The aim was to find, among 10 crystals of space group P1, a crystal whose effective electron mass is 0.26 mₑ to within 0.01 mₑ. Each candidate was calculated separately using r2SCAN in VASP. From earlier calculations, the minimum direct gap is already available for all candidates:

```
candidate,minimum direct gap (eV)
Mg4Se3S5,0.764
Mg3ZnSi2Ge2O12,3.947
Ge2SnS2O4,2.286
Zn2Si2SbAsP2,1.105
Mg3ZnSi2Sn2O12,3.159
Mg2AsP7,0.828
ZrHf2SnO8,4.224
MgAg2HgAs2S6,1.849
Mg3ZnSi2Ge2N8,3.889
Ag4SiGeS6,1.270
```

As a guide, earlier results for crystals of space group P1 suggest that a larger minimum direct gap usually goes with a larger effective electron mass, and candidates are chosen on that basis.

The first candidate is Ge2SnS2O4, with a calculated effective electron mass of 0.37 mₑ. Since the result is above the target, I chose a crystal with a smaller minimum direct gap, namely MgAg2HgAs2S6 (1.849 eV), which gave 0.53 mₑ. Contrary to the expected trend, MgAg2HgAs2S6 took the result further from the target. The minimum direct gap alone does not decide the outcome. Since the result is above the target, I chose a crystal with a smaller minimum direct gap, namely Mg4Se3S5 (0.764 eV), which gave 0.26 mₑ. This crystal is therefore the one that was sought.